The aim here is to find the biaxial strain in the (001) plane at which the minimum direct gap of In2O3 (Pbcn) reaches 3.060 eV, within 0.005 eV. The calculations use PBE0@PBE in GPAW. We took the crystal structures as relaxed beforehand with r2SCAN. The settings available for the runs were 0, +0.5, +1 and +1.5 %, and no others.

Our first run is at +1.5 %, and it comes out at 3.025 eV.
With the first run at an extreme setting and its value too low, every remaining setting lies on one side of it. Of these, we take +1 % next, and it gives 3.059 eV.
That is close enough to the target of 3.060 eV, and the search stops after two runs.